**Finding the strain along [0001] under uniaxial stress at which Ti (P6/mmm) has the mean nearest-neighbour distance we want**

Which strain along [0001] under uniaxial stress brings the mean nearest-neighbour distance of Ti (P6/mmm) to 2.7335 Å? We accept anything within 0.0009 Å. To find out, we run MEAM in LAMMPS. The catch is that runs exist for -1.5, -0.75, 0, +0.75 and +1.5 % and for nothing in between.

Start with 0 %. The value comes out at 2.7374 Å.

Right now we are too high. From physics, stretching a crystal usually moves its atoms apart. So the next run should use -1.5 %. That run gives 2.7285 Å.

Use the last two points for a linear estimate. That gives about -0.66 %. The available setting nearest to it is -0.75 %, with 2.7329 Å.

This is close enough to 2.7335 Å. We are done, after three runs.